This section finds the biaxial strain in the (001) plane at which the volume per atom of SiGe5N8 (I-4) comes to 11.37 Å³, within 0.01 Å³, using calculations with PET-OMat-S in UPET. Calculations are available only at -0.5, 0, +0.5 and +1 %.

Starting at 0 %, the result is 11.31 Å³. So far the value is too low. It is known that stretching a crystal usually gives it more volume, and this points to +1 % as the next setting. The calculation there gives 11.42 Å³.

The last two runs, joined by a straight line, point to about +0.55 %. The nearest setting on offer is +0.5 %. It gives 11.37 Å³. That is close enough to the target of 11.37 Å³, and the search stops here.